Looking through crystals of space group P6_3/mmc for the target elastic constant C33

Goal: find which of 9 crystals of space group P6_3/mmc has an elastic constant C33 of 190.5 GPa, within 5.0 GPa. We calculate the elastic constant C33 one candidate at a time with WC in SIESTA 5.4.2. Below, the table gives each candidate with its mean nearest-neighbour distance from earlier calculations.

```
candidate  mean nearest-neighbour distance (Å)
C                                       1.5477
Li3Sb                                   2.7051
Li3As                                   2.5561
Si                                      2.3610
Ag                                      2.8742
Li3P                                    2.4917
LuMg2                                   3.2263
RbTlTe2                                 3.2245
BaTiTe3                                 2.9680
```

Earlier results for crystals of space group P6_3/mmc show that those with a larger mean nearest-neighbour distance mostly have a lower elastic constant C33. This guides the choice of candidates.

First candidate: BaTiTe3. Its elastic constant C33 comes out at 74.7 GPa.

Since the value is too low, we try Ag, which has a smaller mean nearest-neighbour distance (2.8742 Å). Result: 193.2 GPa.

That settles it. This crystal is the one sought, found after two runs.